Searching point defects in crystals that contain antimony for a given defect formation energy

Problem: from 14 point defects in crystals that contain antimony, find a crystal with a defect formation energy of 0.97 eV (tolerance 0.09 eV). The defect formation energy is computed with PBE+D3(BJ) in VASP 6.6.1 for one candidate at a time. The maximum shift of a host atom of each candidate is known from earlier calculations and is listed below.

| candidate | crystal structure | defect | max. shift of a host atom (Å) |
|---|---|---|---|
| Sb6Te5Se4 | Cm | Se-on-Te antisite (site 5 of 5), cell of 30 atoms | 0.116 |
| Bi2Sb2Te5Se | R3m | Se-on-Bi antisite (site 2 of 2), cell of 30 atoms | 0.278 |
| Bi5SbTe8Se | Cm | Se-on-Te antisite (site 6 of 8), cell of 30 atoms | 0.059 |
| Sb2Te2S | P1 | Te-on-Sb antisite (site 3 of 6), cell of 30 atoms | 0.181 |
| SbI3 | P-31m | Li interstitial, cell of 25 atoms | 0.095 |
| Sb4Te5Se | R-3m | Sb vacancy (next to 3 Se and 3 Te), cell of 29 atoms | 0.155 |
| Bi2Sb2Te3Se3 | R3m | Te-on-Bi antisite (next to 3 Se and 3 Te), cell of 30 atoms | 0.159 |
| Sb4Te3Se3 | P2/m | Te vacancy (3-fold site), cell of 29 atoms | 0.425 |
| Sb2TeSe2 | R3m | Sb-on-Se antisite (3-fold site), cell of 35 atoms | 0.080 |
| Bi3SbTe4Se2 | R3m | Se vacancy (site 2 of 2), cell of 29 atoms | 0.138 |
| BiSbTe3 | Cm | Bi-on-Sb antisite (site 3 of 3), cell of 30 atoms | 0.076 |
| TaSbSe2S2 | P-6m2 | Sb-on-Se antisite, cell of 24 atoms | 0.462 |
| Sb2AsS2 | C2/m | Sb vacancy (5-fold site), cell of 29 atoms | 0.326 |
| BiSb3Te4S2 | R3m | Te vacancy (site 4 of 4), cell of 29 atoms | 0.413 |

For point defects in crystals that contain antimony, earlier results indicate that a larger maximum shift of a host atom mostly goes with a higher defect formation energy. The search uses this relation. For the Bi-on-Sb antisite in BiSbTe3, chosen first, the result is −0.26 eV. The value is too low. Moving to a larger maximum shift of a host atom, we calculate the Se-on-Bi antisite in Bi2Sb2Te5Se, whose maximum shift of a host atom is 0.278 Å, and obtain 1.35 eV. The last value is too high. Choosing a smaller maximum shift of a host atom leads to the Te-on-Sb antisite in Sb2Te2S, with a maximum shift of a host atom of 0.181 Å, which gives 0.95 eV. With a result this close to 0.97 eV, this crystal is the one looked for, and the search is complete.